# The pressure at which NiRu2SiGe2 (P3m1) reaches a target volume per atom

Which pressure yields a volume per atom of 12.319 Å³ (within 0.030 Å³) for NiRu2SiGe2 (P3m1)? We answer with PBEsol calculations in VASP 6.6.1. Only 0, 3, 6, 9 and 12 GPa are available as settings for the runs.

At 0 GPa, the first calculation yields 12.930 Å³. We know that pressure lowers the volume per atom. With the current value too high, this points to 3 GPa, which yields 12.754 Å³. That moves toward the target but falls short, so the next run is at 9 GPa, which yields 12.443 Å³. A straight line through the last two runs reaches the target at about 11.4 GPa. The nearest available setting, 12 GPa, gives 12.302 Å³. That is close enough to the target 12.319 Å³, and the search ends. It takes four runs in total.